Searching crystals of three elements for a wanted minimum direct gap

Task: among 16 crystals of three elements, find one with a minimum direct gap of 1.47 eV, within 0.20 eV. Each candidate is calculated separately with PW91 in GPAW. The crystal structures were relaxed beforehand with PBEsol, a different method from the one used for these values. Known in advance is the mean atomic mass of each candidate, as listed here:

| candidate | mean atomic mass (u) |
|---|---|
| AlIn5N6 (P31m) | 57.1 |
| Ta3AgO8 (Pmmn) | 64.9 |
| ZnCdSe2 (P3m1) | 83.9 |
| Li2PtF6 (P4_2/mnm) | 35.9 |
| HfZnO3 (R3c) | 58.4 |
| CsCdCl3 (R-3m) | 70.3 |
| Ta3NbO10 (P4mm) | 56.8 |
| GaIn2P3 (I-4m2) | 65.4 |
| Hf3GeO8 (C2) | 61.3 |
| Ge2SiN4 (P2_1/m) | 32.8 |
| NaHO (P2_1/m) | 13.3 |
| YAlSe3 (Imma) | 70.6 |
| Cd2TeSe (R3m) | 107.8 |
| HfSiO4 (C2/m) | 45.1 |
| Si3GeO8 (P-4) | 23.7 |
| Ag4Cl3F (P4/mmm) | 69.6 |

To pick the next candidate, we use a trend seen in earlier results for crystals of three elements: a higher mean atomic mass mostly comes with a smaller minimum direct gap. We start with Ge2SiN4. Its minimum direct gap comes out as 2.95 eV. That is too high, so the next candidate should have a higher mean atomic mass: Ta3NbO10, with 56.8 u. It gives 1.33 eV. That is within the tolerance, so this crystal is the answer, found after two runs.